Adjusting the strain along [100] under uniaxial stress to set the volume per atom of Mn3Co3Sn2 (P4mm)

For Mn3Co3Sn2 (P4mm), we searched for the strain along [100] under uniaxial stress yielding a volume per atom of 13.13 Å³ within 0.01 Å³, with each run calculated at the PBEsol level in VASP. Runs can be carried out only at 0, +0.75, +1.5 and +2.25 %, with no intermediate settings.

The search starts at +1.5 % with a result of 13.18 Å³.

So far the value is too high. It is known that stretching a crystal usually gives it more volume, and the search therefore continues with 0 %, for which we obtain 13.13 Å³. This agrees with the target of 13.13 Å³ within the tolerance, and the search therefore ends here.